Which of 15 crystals that contain scandium has an effective hole mass of 2.1 mₑ, within 0.1 mₑ? The effective hole mass is calculated with PBEsol in VASP 6.6.1, one candidate at a time.

Table: band gap of each candidate, from earlier calculations.

```
candidate   structure  band gap (eV)
Rb2ScAgCl6     P4/mmm            1.7
ScHO2            Pnma            4.7
Sc3BN4         P2_1/m            0.4
LuScGaN3         I4mm            0.5
YScAl2N4         P2/m            0.5
NaScHf2O6       I-42m            3.2
RbMg4ScAs4       P2/m            0.4
Sc2SeSO        P6_3mc            0.3
Sc3AlN4          Imm2            0.8
Sc2SnO5          Pnma            2.9
ScIn2BiO6       P-3m1            1.2
LaScAl2O6       Fm-3m            1.8
Sc6AlInN8        C2/m            0.5
Lu2ScInN4       I-4m2            0.5
Sc3AlIn2N6       Pmm2            1.0
```

The band gap serves as a guide here, since earlier results for crystals that contain scandium show that a larger band gap mostly comes with a larger effective hole mass. We start with Sc3BN4 and obtain 0.8 mₑ. Below the target. Next is LaScAl2O6, whose band gap is larger at 1.8 eV, with a result of 0.7 mₑ. LaScAl2O6 breaks the rule of thumb: its result lies further from the target, so more than the band gap plays a part. Since that is too low, NaScHf2O6, with a larger band gap of 3.2 eV, is next. Result: 1.2 mₑ. Too low, so next comes a crystal with a larger band gap: ScHO2, at 4.7 eV. It gives 2.1 mₑ. The crystal fits the target 2.1 mₑ. The search is finished.